The aim is to find the pressure at which AlGaIn2N4 (P3m1) has a volume per atom of 12.78 Å³, within 0.04 Å³. Each run is a SevenNet-0+D3(BJ) calculation in SevenNet 0.13.0. The choice of setting is restricted to 0, 3, 6, 9 and 12 GPa.

The search begins at 12 GPa, which gives 12.50 Å³. The current value is too low. Since pressure lowers the volume per atom, the next run uses 6 GPa, which gives 12.87 Å³. With the target between the values at 6 GPa and 12 GPa, the next setting is 9 GPa, which lies between the two. The result is 12.67 Å³. The search ends without a match. Interpolating linearly between 6 GPa and 9 GPa puts 12.78 Å³ near 7.4 GPa, but no available setting lies there. 6 GPa comes closest, at 12.87 Å³.